### Picking from crystals with the cubic perovskite structure the crystal closest to a target elastic constant C12

Which of these 15 crystals with the cubic perovskite structure has an elastic constant C12 of 19 GPa, within 4 GPa? We find out by calculating one candidate after another with PBE in Quantum ESPRESSO. Known mean nearest-neighbour distances of the candidates, from earlier calculations:

<table>
<tr><th>candidate</th><th>mean nearest-neighbour distance (Å)</th></tr>
<tr><td>SrNbO3</td><td>2.20</td></tr>
<tr><td>CsCdF3</td><td>2.46</td></tr>
<tr><td>CsPbI3</td><td>3.46</td></tr>
<tr><td>AlInO3</td><td>2.01</td></tr>
<tr><td>MnTlF3</td><td>2.33</td></tr>
<tr><td>CaTiO3</td><td>2.10</td></tr>
<tr><td>BaMoO3</td><td>2.20</td></tr>
<tr><td>CsPbBr3</td><td>3.25</td></tr>
<tr><td>CsPbCl3</td><td>3.10</td></tr>
<tr><td>CsPbF3</td><td>2.65</td></tr>
<tr><td>LaGaO3</td><td>2.12</td></tr>
<tr><td>KMgF3</td><td>2.19</td></tr>
<tr><td>KTaO3</td><td>2.18</td></tr>
<tr><td>CsHgF3</td><td>2.53</td></tr>
<tr><td>RbCaF3</td><td>2.44</td></tr>
</table>

Earlier results on crystals with the cubic perovskite structure link the two properties. Where the mean nearest-neighbour distance is larger, the elastic constant C12 is mostly lower, and this guides which candidate to try.

The first crystal calculated is KMgF3. Result: 39 GPa. Too high. So next a crystal with a larger mean nearest-neighbour distance: RbCaF3, whose mean nearest-neighbour distance is 2.44 Å. It gives 21 GPa. So this is the crystal we were looking for.